For AlIn2SbAs2 (P3m1), the pressure is sought at which the density equals 4.90 g/cm³ to within 0.03 g/cm³. The density is calculated with PBE using CP2K 2026.2. No settings other than 0, 2, 4 and 6 GPa could be computed in this series.

The initial run at 2 GPa returned 5.08 g/cm³. Since the value so far is too high and pressure raises the density, the search continued with 0 GPa. This run gave 4.89 g/cm³. The result agrees with the target of 4.90 g/cm³ within the tolerance, so no further runs are needed. The search took two runs. Interpolation between the runs places exactly 4.90 g/cm³ near 0.11 GPa.